Runs with PBE in SIESTA are used to find a crystal with an effective hole mass of 4.810 mₑ, within 0.010 mₑ. There are 13 crystals that contain antimony to choose from, and they are calculated one at a time. These calculations start from structures relaxed with PBEsol. Earlier calculations give the band gap for every candidate. They are listed below.

```
candidate    structure  band gap (eV)
AlGa2SbAs2      Pmn2_1           0.69
Al2Ga2SbAs3         C2           0.93
Sc2AlGaSb4        P3m1           0.67
Al5GaSb5As          Pm           0.53
Al2In2SbAs3         C2           0.65
FeSbO3             R3c           1.05
BaCdSbF         P4/nmm           0.38
Al2Ga3InSb6         Cm           0.33
MgGeSb2         Pna2_1           0.39
Al6Sb5As            Pm           0.80
AlGaSbAs            Cm           0.74
AlGa4Sb5           R3m           0.30
Al5GaSb3As3         Pm           0.67
```

Within crystals that contain antimony, the effective hole mass is mostly larger where the band gap is larger. This rule from earlier results directs the search.

The first candidate is AlGaSbAs. Its effective hole mass comes out as 0.129 mₑ.

Too low a value calls for a larger band gap. The next candidate is FeSbO3, at 1.05 eV. The result is 4.808 mₑ.

The target of 4.810 mₑ is reached within the tolerance. This crystal is the answer, found after two runs.